# A screen of crystals that contain gallium for a given volume per atom

The task is to find a crystal with a volume per atom of 32.25 Å³, within 0.70 Å³. There are 14 crystals that contain gallium to choose from. We calculate them one by one with PET-OMat-S in UPET.

The known values of the mean atomic mass are these:

| candidate | structure | mean atomic mass (u) |
|---|---|---|
| GaInAs2 | Pmc2_1 | 83.6 |
| Cr4GaS8 | F-43m | 41.1 |
| MnGaCu2Te4 | I-4 | 95.3 |
| AlGa3As2N2 | Fmm2 | 51.8 |
| AlGaInSb3 | Pmm2 | 96.1 |
| Ga3InN4 | Pc | 47.5 |
| Sc2GaInN4 | P2/m | 41.3 |
| Ga3As2N5 | I-4m2 | 42.9 |
| Al2GaInN4 | P-42m | 36.8 |
| AlGa3As2P2 | Pmm2 | 56.0 |
| Ga3InP4 | P-43m | 56.0 |
| GaInN2 | R-3m | 53.1 |
| AlGa3In2N6 | Cm | 45.8 |
| Zn2GaCuSe4 | I-42m | 72.5 |

The mean atomic mass helps us here. In earlier results for crystals that contain gallium, crystals with a higher mean atomic mass mostly also had a larger volume per atom.

1. We start with MnGaCu2Te4. The result is 27.89 Å³.
2. The value is below the target. Next comes AlGaInSb3, whose mean atomic mass is higher at 96.1 u. The result is 32.17 Å³.

So this is the crystal we were looking for.